This search goes through 10 crystals of two elements looking for a minimum direct gap of 3.4 eV, within 0.1 eV. We run PBEsol0 in PySCF on one candidate at a time. The crystal structures were relaxed beforehand with r2SCAN+D3(BJ). For guidance we have the mean atomic mass of all candidates, as follows:

```
candidate         mean atomic mass (u)
InSe (P6_3/mmc)                   96.9
Bi2S3 (R-3m)                     102.8
SiS2 (Ibam)                       30.7
SnS2 (CdI2 type)                  60.9
BTe (P-3m1)                       69.2
BS (P-3m1)                        21.4
SnS2 (Ibam)                       60.9
BSe (P-3m1)                       44.9
GeS2 (Ibam)                       45.6
HfS2 (CdI2 type)                  80.9
```

For crystals of two elements, past results suggest that a smaller minimum direct gap usually comes with a higher mean atomic mass. We pick candidates with that in mind. Starting with GeS2, we get a minimum direct gap of 3.7 eV. The result is above the target, so the next pick has a higher mean atomic mass. That is SnS2 (CdI2 type), with 60.9 u, and it gives 3.4 eV. This crystal meets the target of 3.4 eV, which completes the search.